Target volume per atom for Al2O3 (corundum): search over isotropic strain

The isotropic strain is sought at which Al2O3 (corundum) has a volume per atom of 7.98 Å³, to within 0.04 Å³. The volume per atom is calculated with PBE using the unnamed code. Calculations are available only at the following settings: -3, -2.25, -1.5, -0.75 and 0 %.

The first run, at -1.5 %, gives 8.37 Å³.
It is known that a stretched lattice has more volume per atom. As the value was too high, the search moved to -3 %, and the result was 8.00 Å³.
This is within the tolerance, and the search was stopped after two runs.